We search 8 crystals that contain tungsten for a Fermi velocity of 4.01 ×10⁵ m/s. The tolerance is 0.09 ×10⁵ m/s. Candidates are calculated one after the other with PW91 in FLEUR. The structures come from an earlier relaxation with PBEsol.

Below, each candidate appears with its known mean atomic mass.

| candidate | structure | mean atomic mass (u) |
|---|---|---|
| ZrWN2 | P-6m2 | 75.8 |
| NbW2 | Fmmm | 153.5 |
| CuW | P4/nmm | 123.7 |
| WMoN | R3m | 97.9 |
| WGe2 | I4/mmm | 109.7 |
| WSiGe | I4mm | 94.9 |
| Ni2WSn | Heusler | 105.0 |
| Ta2W | I4/mmm | 181.9 |

Earlier results for crystals that contain tungsten show that a higher mean atomic mass mostly goes with a higher Fermi velocity. This guides the choice.

First, Ni2WSn: the Fermi velocity is 2.74 ×10⁵ m/s. Since the value is too low, we try CuW. Its mean atomic mass of 123.7 u is higher. The result is 4.05 ×10⁵ m/s. The tolerance is met. The search is complete after two runs.